Al2Au2C3 (R3m) and its mean nearest-neighbour distance: a scan of pressure

To find the pressure giving Al2Au2C3 (R3m) a mean nearest-neighbour distance of 1.9941 Å (tolerance 0.0009 Å), a series of PBEsol calculations was carried out in VASP 6.6.1. The settings open to calculation are limited to 0, 1.5, 3 and 4.5 GPa.

The search begins at 0 GPa, which gives 2.0063 Å. At this stage the result is too high. It is known that pressure usually brings the atoms closer together, so the search moved to 1.5 GPa, which gave 2.0005 Å. The last two runs, joined by a straight line, reach the target at approximately 3.2 GPa. The next run is therefore at 3 GPa, which gives 1.9944 Å. This lies within the tolerance, so the search ends here.